**Setting the density of TaReMo2S8 (Pmm2) by biaxial strain in the (010) plane**

For TaReMo2S8 (Pmm2), the biaxial strain in the (010) plane is sought that brings the density to 6.342 g/cm³, within 0.020 g/cm³, using PBE+D3(BJ) calculations in VASP. Calculations are available only at -1, 0, +1 and +2 %.

Starting at -1 %, the value is 6.563 g/cm³.

The value so far is too high. Since stretching a crystal usually lowers its density, the next run uses 0 %, which gives 6.454 g/cm³.

A straight line through the two latest results meets the target near +1.0 %, so the next run uses +1 % and gives 6.349 g/cm³.

This is within the tolerance, so the search ends.

For reference, the full set of runs follows in chronological order.

| strain (%) | density (g/cm³) |
|---|---|
| -1 | 6.563 |
| 0 | 6.454 |
| 1 | 6.349 |